With PBEsol in the unnamed code, the electron mean free path at 300 K of 10 crystals that contain silicon is calculated in turn to find one within 0.40 nm of 2.16 nm. The table lists the Fermi velocity of each candidate from earlier calculations.

```
candidate  structure  mean Fermi velocity (×10⁵ m/s)
Nb2Si      CdI2 type                           5.721
TiTaSi2       P4/mmm                           4.160
NiRuSi2         P4mm                           2.558
TiSi       rock salt                           3.510
WMoSiGe         Pmm2                           4.117
La2AlSi         Amm2                           2.602
La2InSi         Amm2                           2.289
SrCdSi         P-6m2                           4.334
Cu3Si         I4/mmm                           8.888
ZrHfSiGe      P4/mmm                           4.070
```

Earlier results for crystals that contain silicon show that those with a higher Fermi velocity mostly have a longer electron mean free path at 300 K. This guides the choice.

For NiRuSi2, the first candidate, the electron mean free path at 300 K is 6.96 nm. This is above the target. A candidate with a lower Fermi velocity should help, and La2InSi has one, at 2.289 ×10⁵ m/s. Its result is 2.38 nm. That meets the target of 2.16 nm, and the search stops after two runs.